The pressure at which Sb (Pm-3m) reaches the wanted mean nearest-neighbour distance

We looked for the pressure that brings the mean nearest-neighbour distance of Sb (Pm-3m) to 3.0316 Å, with a tolerance of 0.0020 Å, using PBEsol in VASP 6.6.1. The calculations could be done at 0, 0.5, 1, 1.5 and 2 GPa only.

We started at 0 GPa and got 3.0634 Å. Since pressure usually brings the atoms closer together and our value was too high, it made sense to try 1 GPa next. That run gave 3.0470 Å. The linear estimate from the last two runs is about 1.94 GPa. We used 2 GPa, the nearest available setting, which gives 3.0319 Å. We stopped here, since this result is within the tolerance. In total the search took three runs.